Task: find the biaxial strain in the (100) plane at which the density of MgHgF4 (Cmmm) reaches 5.665 g/cm³, within 0.010 g/cm³. Each run calculates the density with PBE in VASP 6.6.1. Each run must use one of the following settings: -1.6, -0.8, 0, +0.8 and +1.6 %.

A first run at 0 % yields 5.790 g/cm³. The current value is too high. Since stretching a crystal usually lowers its density, the next run uses +0.8 %, which gives 5.724 g/cm³.

From a straight line through the last two results, the target lies near +1.52 %. At +1.6 %, the closest available setting, the result is 5.660 g/cm³. That is close enough to 5.665 g/cm³, and no further runs are made.